## A wanted density among crystals of space group P3m1

The search covers 11 crystals of space group P3m1 and looks for a density of 4.400 g/cm³ ± 0.400 g/cm³. Each candidate gets its own PET-OMat-S calculation in UPET. The following list shows the mean atomic mass, known for all candidates.

| candidate | mean atomic mass (u) |
|---|---|
| HfMoN | 96 |
| Al3CoIr4 | 114 |
| Li4SeS3 | 25 |
| Cd4Pb2Se3S3 | 100 |
| Co2Ni2PdPt | 89 |
| AgAu3Pd | 161 |
| CoNiPt | 104 |
| Al3NiPt | 67 |
| TiAlCo | 45 |
| ZnGeN2 | 42 |
| Al3NiIrRu | 72 |

Among crystals of space group P3m1, earlier results show that a higher mean atomic mass mostly goes with a higher density. This guides the choice. We start with HfMoN. Its density comes out as 11.589 g/cm³. The value is too high. Next comes Li4SeS3, with a lower mean atomic mass of 25 u, and it gives 2.457 g/cm³. A straight line through the last two results puts the target at a mean atomic mass of about 40 u. Of the remaining candidates, ZnGeN2 comes closest (42 u) and gives 5.763 g/cm³. No candidate is left to try in the range that matters. The rule guiding the search, together with the results so far, puts the mean atomic mass of the wanted crystal between 25 u and 42 u. The closest value so far is 5.763 g/cm³, for ZnGeN2. The search ends here.